Adjustment of strain along [010] under uniaxial stress to set the band gap of ZrHfTi2O8 (C222)

The band gap of ZrHfTi2O8 (C222) was to be brought to 2.35 eV, within 0.01 eV, by choice of the strain along [010] under uniaxial stress. The runs used PBEsol in Quantum ESPRESSO. No runs were possible between or beyond the listed settings, which were -2, -1, 0, +1 and +2 %.

The search began at +1 %, which gave 2.31 eV. The value was too low. With only one run, the direction was unknown, so a second run followed at 0 %, giving 2.27 eV. From the last two runs, a linear estimate pointed to about +2.0 %. At +2 %, the nearest setting available, the result was 2.35 eV. This was within the tolerance, and the search ended after three runs.